At which pressure does the mean nearest-neighbour distance of HfSnO4 (P4/mmm) reach 2.166 Å, within 0.002 Å? Calculations with PET-OMat-S+D3(BJ) in UPET 0.3.1 answer this. Results can be obtained at 0, 4, 8 and 12 GPa only.

The first run is at 0 GPa and gives 2.199 Å. So far the value is too high. It is known that pressure usually brings the atoms closer together. This points to 8 GPa as the next setting. The result is 2.176 Å.

The linear estimate from the last two runs is about 11.5 GPa. The next run uses the nearest available setting, 12 GPa, and gives 2.166 Å. This is within the tolerance of the target. The search ends with three runs in total.